Picking a crystal by effective electron mass from crystals that contain indium

Question: which of the 13 crystals that contain indium has an effective electron mass of 0.13 mₑ, within 0.03 mₑ? I calculate the effective electron mass with r2SCAN in VASP 6.6.1, one candidate at a time. For each candidate the minimum direct gap is already known from earlier calculations, as follows.

| candidate | structure | minimum direct gap (eV) |
|---|---|---|
| AlGaIn6N8 | P3m1 | 0.7 |
| AlIn4P5 | I-4m2 | 1.5 |
| InAsO4 | P3_121 | 3.2 |
| ScAlIn2O6 | P-6m2 | 3.1 |
| AlIn6As6P | Cm | 0.5 |
| In2CoAg3O6 | C2/m | 1.4 |
| Al2InBiP2 | Cm | 0.9 |
| Cs3RbLi2In2Cl12 | R3m | 4.0 |
| In4GeO8 | C2/m | 1.9 |
| In2Si2O7 | C2/m | 3.6 |
| InAlSb2 | I-42d | 1.0 |
| Al3InO6 | Cm | 4.3 |
| Na3In2CoO6 | C2/m | 2.2 |

I go by a trend from earlier results for crystals that contain indium: the ones with a larger minimum direct gap mostly also have a larger effective electron mass.

For In2Si2O7, the first candidate, the effective electron mass is 0.38 mₑ.

Since the value is too high, I pick ScAlIn2O6, whose minimum direct gap is smaller at 3.1 eV. Result: 0.30 mₑ.

Taking the last two results as a straight line, the target lies at a minimum direct gap near 2.0 eV, so I calculate In4GeO8 (1.9 eV) next: 0.23 mₑ.

Too high, so next a crystal with a smaller minimum direct gap: AlIn4P5, at 1.5 eV. It gives 0.12 mₑ.

This is the crystal sought. Search finished after four runs.